The goal is a band gap of 1.82 eV, within 0.10 eV, among 11 crystals that contain gallium. Each candidate is calculated in turn, using PW91 in FLEUR. Geometries were relaxed with PBEsol before the runs reported here. The table below lists the mean atomic mass of each candidate, which is already known.

| candidate | structure | mean atomic mass (u) |
|---|---|---|
| GaAl3N4 | P3m1 | 25.8 |
| GaInBiP | P3m1 | 106.1 |
| Li2GaInO4 | P2/m | 32.8 |
| ScNbGa2 | P4/mmm | 69.3 |
| Hf4ZnAl4Ga2Ag | P-1 | 94.5 |
| LuGaO3 | Imm2 | 58.5 |
| GaSn4 | Ccce | 108.9 |
| GaAlN2 | Pmn2_1 | 31.2 |
| ScGa2InN4 | P-42m | 44.4 |
| Ga3InP4 | P-43m | 56.0 |
| Al3GaSb4 | P3m1 | 79.7 |

For crystals that contain gallium, earlier results mostly pair a higher mean atomic mass with a smaller band gap. Candidates are picked with this in mind.

Starting from GaInBiP, the calculated band gap is 0.00 eV.

The value lies below the target. Next is ScNbGa2, whose mean atomic mass of 69.3 u is lower, and it gives 0.00 eV.

Since the result falls short, the next pick has a lower mean atomic mass: GaAlN2 at 31.2 u, yielding 2.96 eV.

The linear estimate from the last two results is a mean atomic mass of about 45.9 u. ScGa2InN4, with 44.4 u, is nearest among those left and gives 1.79 eV.

Here the search ends, since this is the crystal that was looked for.